Finding the pressure at which MoTeSe (P6_3mc) reaches a given mean nearest-neighbour distance

To find the pressure that gives MoTeSe (P6_3mc) a mean nearest-neighbour distance of 2.607 Å within 0.002 Å, I ran rev-vdW-DF2 calculations in VASP 6.6.1. Runs are possible only at 0, 2, 4 and 8 GPa.

At 0 GPa, the first run gives 2.610 Å. The value so far is too high. Since pressure usually brings the atoms closer together, the next run was 2 GPa, which gave 2.601 Å. The search ends without a setting inside the tolerance. 0 GPa and 2 GPa are neighbours, and 2.607 Å falls between their results, yet both miss it. 0 GPa comes closest with 2.610 Å. Interpolating linearly between the two gives about 0.7 GPa for 2.607 Å.